At which thickness of a film with (0001) faces does the electron affinity of SiO2 (P3_221) reach 4.621 eV, within 0.010 eV? Calculations with PBEsol in VASP answer this. The available settings are limited to 7.3, 9.1, 10.9 and 12.7 Å.

At 9.1 Å, the first calculation gives 4.689 eV.

The result is too high, and one run cannot show the direction. So the next run is at 7.3 Å, which gives 4.898 eV.

The value moved away from the target, so the direction was wrong. A run on the other side, at 10.9 Å, gives 4.646 eV.

The result is still short of the target, though it moved the right way. The next run, at 12.7 Å, gives 4.619 eV.

This lies within the tolerance. The search ends after four runs.